Transverse strain of Ta2NbW2C5 (C2/m) as a function of strain along [001] under uniaxial stress

The aim is to find the strain along [001] under uniaxial stress at which Ta2NbW2C5 (C2/m) has a transverse strain of 0.564 % within 0.060 %, using PET-OMAD-S calculations in UPET. Runs are available only at -1.5, -0.75, +0.75 and +1.5 %.

Run 1 at -0.75 %: 0.290 %.

The current value is too low, and a crystal that is stretched in one direction usually shrinks across it. This points to -1.5 % as the next setting. It gives 0.562 %.

The result matches the target of 0.564 % within the tolerance, so the search stops after two runs.